Among 12 crystals that contain carbon, we look for one whose elastic constant C11 equals 151.66 GPa, within 10.00 GPa, calculating one candidate after another with PET-MAD-S 1.6 in UPET 0.3.1. For each candidate, earlier calculations supply the formation energy, shown in the table that follows.

| candidate | structure | formation energy (eV/atom) |
|---|---|---|
| Hf8C5 | R-3m | -0.8899 |
| W2SiC | P-6m2 | -0.0771 |
| Ca3Hf3Ge2C2 | P-4m2 | -0.3486 |
| Ti2W3CN4 | P3m1 | -0.9176 |
| Ti2TaSiC2 | P6_3mc | -0.8857 |
| GeSn3C2 | P3m1 | 0.6956 |
| Nb2MoCN2 | P3m1 | -0.9024 |
| TiTaNbC3 | P3m1 | -0.8557 |
| Si6SnC9 | P3m1 | 0.4676 |
| In2CS | P3m1 | 0.0867 |
| NbAlC | R3m | -0.3006 |
| HfSi4C5 | P3m1 | -0.2186 |

Earlier results for crystals that contain carbon show that those with a higher formation energy mostly have a lower elastic constant C11. This guides the choice of the next candidate.

The first candidate is Hf8C5, with an elastic constant C11 of 322.33 GPa.

To bring the result down toward the target, we choose a higher formation energy: W2SiC with -0.0771 eV/atom, giving 430.57 GPa.

Contrary to the rule of thumb, W2SiC lands further from the target, which shows that the formation energy is not the only factor. We continue. To bring the result down toward the target, we choose a higher formation energy: Si6SnC9 with 0.4676 eV/atom, giving 304.36 GPa.

The result lies above the target. We move to a higher formation energy and take GeSn3C2 (0.6956 eV/atom), which yields 148.74 GPa.

This crystal is the one the search looks for, so the search ends here.